Which of 12 crystals that contain magnesium has a band gap of 0.8 eV, within 0.2 eV? The band gap is calculated with PBEsol+D3 in SIESTA, one candidate at a time. Before these calculations, all structures had been relaxed with PBEsol.

Each candidate comes with a known mean atomic mass:

```
candidate              mean atomic mass (u)
MgZnCd2S4 (Cm)                        55.34
MgZnHgTe3 (Cm)                       112.18
MgAg6Cl8 (Fm-3m)                      63.67
MgZnSiO4 (I2_12_12_1)                 25.97
Li6MgF8 (Fm-3m)                       14.53
Mg3P2 (P-3m1)                         26.97
MgCd3S4 (P2_1/m)                      61.22
MgCdSn2O6 (R3)                        47.01
Mg2HgTe2Se (Imm2)                     97.23
MgZnSi2N4 (P2_1)                      25.24
Na2MgCl4 (Pbam)                       30.30
Mg2Al3GaO8 (Cm)                       23.38
```

Within crystals that contain magnesium, mean atomic mass and band gap mostly move in opposite directions in earlier results, with a higher mean atomic mass giving a smaller band gap. This guides which candidate comes next.

Calculated first, Mg3P2 gives a band gap of 1.1 eV.

That is too high, so a crystal with a higher mean atomic mass comes next: Na2MgCl4, with 30.30 u. It gives 5.1 eV.

Contrary to the rule of thumb, Na2MgCl4 lands further from the target. Mean atomic mass alone does not decide the outcome, and the search continues. Since the value is too high, Mg2HgTe2Se follows, with its higher mean atomic mass of 97.23 u. The result is 1.2 eV.

By a straight line through the last two results, the target lies at a mean atomic mass of roughly 104.09 u. Next is MgZnHgTe3 (112.18 u), with a result of 0.8 eV.

It is therefore the crystal that was sought, and no further candidates need checking.